Which of 12 crystals that contain gallium has an effective electron mass of 0.179 mₑ, within 0.020 mₑ? We answer this by calculating the effective electron mass of one candidate after another with revPBE in SIESTA. The following table lists the band gap of the candidates, taken from earlier calculations.

```
candidate         band gap (eV)
TaGaC2 (P6_3mc)            0.60
AlGa5P6 (Cm)               1.41
Al6GaP7 (R3m)              1.60
GaInCdSe4 (I-4)            1.17
AlGa5N6 (Cm)               2.03
Ga2InAsP2 (Imm2)           0.42
GaInP2N4O2 (P1)            2.58
AlGa5As6 (Cm)              0.31
TaGaO4 (Cmc2_1)            2.37
ScGaO3 (R32)               3.50
ScGa3O6 (R3)               2.84
Sc2GaInO6 (Cm)             2.45
```

The choice of candidates follows a trend from earlier results for crystals that contain gallium: a larger band gap mostly comes with a larger effective electron mass. The calculation begins with Sc2GaInO6 and yields 0.387 mₑ. To lower the result, we select AlGa5P6, with a smaller band gap of 1.41 eV. Its value is 0.183 mₑ. This crystal is therefore the one sought, found after two runs.